### A target band gap among crystals that contain arsenic

Which of 8 crystals that contain arsenic has a band gap of 1.02 eV, within 0.05 eV? We calculate the band gap one candidate at a time with revPBE in VASP. The crystal structures had been relaxed with PBEsol before these calculations. For each candidate, the mean atomic mass is known in advance:

```
candidate	structure	mean atomic mass (u)
GaAlAs2	F-43m	61.6
Ga2AsP	Pm	61.3
Nb2AsP	Imm2	72.9
AlIn2As3	P3m1	80.2
AlGa2As3	P3m1	65.2
TaWMo2As6	Cm	100.6
Ga7As3P4	R3	59.8
In2AsP	Pm	83.9
```

Earlier results for crystals that contain arsenic point to a trend. A higher mean atomic mass mostly comes with a smaller band gap, so we pick candidates accordingly.

First up is Ga7As3P4, which gives 1.37 eV. The value is above the target. A higher mean atomic mass is therefore sought, and Nb2AsP (72.9 u) is calculated next, giving 0.00 eV. The linear estimate from the last two results points to a mean atomic mass near 63.1 u. The nearest remaining crystal is GaAlAs2 (F-43m) (61.6 u), which gives 0.90 eV. From the last two results, a linear estimate places the target at a mean atomic mass of about 60.1 u. Among the candidates left, Ga2AsP with 61.3 u is nearest. It gives 1.15 eV. The search comes up empty this time. Every result so far, together with the rule we followed, points to a mean atomic mass between 61.3 u and 61.6 u for the wanted crystal. Yet no untried candidate has a value in that window. GaAlAs2 (F-43m) came closest, with 0.90 eV.